This section records a search for the biaxial strain in the (10-10) plane that brings the density of Ga2CS (P3m1) to 4.520 g/cm³, with a tolerance of 0.010 g/cm³. All runs use PBEsol in GPAW. Calculations are available only at the following settings: 0, +1.2, +2.4 and +3.6 %.

The first setting tried is 0 %, and the value there is 4.686 g/cm³. Because stretching a crystal usually lowers its density, a value that is too high points the search towards +1.2 %, where the result is 4.602 g/cm³. A linear estimate based on the last two runs gives about +2.4 %. Taking the nearest available setting, +2.4 %, the result is 4.518 g/cm³. As this falls within the tolerance, the search is complete.